Using r2SCAN in VASP, we determine the pressure at which ZnHgS2 (P6_3mc) attains a lattice parameter c of 26.38 Å, to within 0.02 Å. We compute this quantity only at 0, 1.5, 3 and 4.5 GPa.

At 0 GPa, the calculation yields 26.50 Å.

So far the value is too high. The known trend that pressure usually shortens the lattice parameters points toward 3 GPa, and the run there produces 26.25 Å.

The straight line through the two most recent points crosses the target at roughly 1.4 GPa. Running at 1.5 GPa, as close as the settings allow, gives 26.37 Å.

With this value inside the tolerance around the target of 26.38 Å, the search concludes.